Among 11 crystals of space group P6/mmm that contain copper, I look for one whose density of states near the Fermi level is 0.28 states/eV per atom within 0.01 states/eV per atom. Each candidate gets its own PBE calculation in GPAW.

I list below the known volume per atom of the candidates, as obtained in earlier calculations.

| candidate | volume per atom (Å³) |
|---|---|
| LiCu5 | 14.16 |
| Zn4CuRu | 13.77 |
| Zn4FeCu | 13.57 |
| YCu5 | 15.14 |
| CaCu5 | 15.47 |
| Zn4NiCu | 13.25 |
| LaCu3Sn2 | 20.45 |
| LaCu2 | 21.08 |
| CuGe | 16.35 |
| CdCu5 | 14.43 |
| LiCu2 | 12.93 |

Among crystals of space group P6/mmm that contain copper, a larger volume per atom has mostly gone with a higher density of states near the Fermi level in earlier results, and this guides my choice.

The search begins with LaCu2. Its density of states near the Fermi level is 0.65 states/eV per atom. Too high, so I move to a smaller volume per atom and pick LiCu2 (12.93 Å³). The result is 0.29 states/eV per atom. This is the crystal I was looking for, so the search ends here.